This brief looks among 14 crystals of space group C2 for one with a minimum optical phonon frequency of 101.9 cm⁻¹, with a tolerance of 3.0 cm⁻¹. Runs use PET-OMat-S in UPET, one candidate at a time. Earlier calculations supply the following bulk moduli for the candidates.

| candidate | bulk modulus (GPa) |
|---|---|
| Al2Ga2P3Cl3 | 54.0 |
| Si3Pb3N8 | 128.0 |
| Si3Pb2C5 | 154.4 |
| In2Cu2Te3S | 47.0 |
| Ta3SiGe5 | 155.1 |
| Zr2HfO6 | 29.7 |
| TaAl2W3Mo2 | 211.3 |
| TaCrP8 | 114.9 |
| Ti3TaSi4Ge4 | 134.7 |
| TaNb2CN2 | 307.3 |
| Al8Ni2PtRu | 88.9 |
| ZrTi2VSi6Ge2 | 133.8 |
| Co4SiGe7 | 129.9 |
| ZrWSi2Ge2 | 148.2 |

Among crystals of space group C2, a higher bulk modulus has mostly gone with a higher minimum optical phonon frequency in earlier results. This guides which candidate I try next.

I start with Si3Pb3N8, which gives 61.8 cm⁻¹. Since the value falls short, I move to a higher bulk modulus and choose TaAl2W3Mo2 (211.3 GPa). The result is 99.7 cm⁻¹. This crystal fits the requirement. Search complete.